Among 11 crystals of space group P3m1, I look for an elastic constant C33 of 96.1 GPa within 10.0 GPa. Each candidate is calculated in turn with SevenNet-l3i5 in SevenNet. The volume per atom of each candidate is known from earlier calculations and is listed in the table below.

| candidate | volume per atom (Å³) |
|---|---|
| MnCoRu2Ge2 | 13.22 |
| HfGe3Sn4 | 29.93 |
| TiMo2SiC4 | 12.39 |
| NbGeC2 | 13.41 |
| ZnPbTeSe | 33.19 |
| LaYSc2O6 | 13.41 |
| ZrHfVN3 | 10.90 |
| CoCuRhIr | 13.09 |
| MgZn3Se4 | 24.52 |
| In2SbAs | 33.01 |
| CoNiRuSi6 | 13.64 |

Since earlier results for crystals of space group P3m1 mostly pair a larger volume per atom with a lower elastic constant C33, I use the volume per atom to pick which candidate to try.

1. MnCoRu2Ge2 is calculated first and gives 251.7 GPa.
2. Too high. A crystal with a larger volume per atom comes next, namely HfGe3Sn4 at 29.93 Å³, which gives 101.2 GPa.

This crystal matches the target of 96.1 GPa within the tolerance, so it is the one I was looking for. The search took two runs.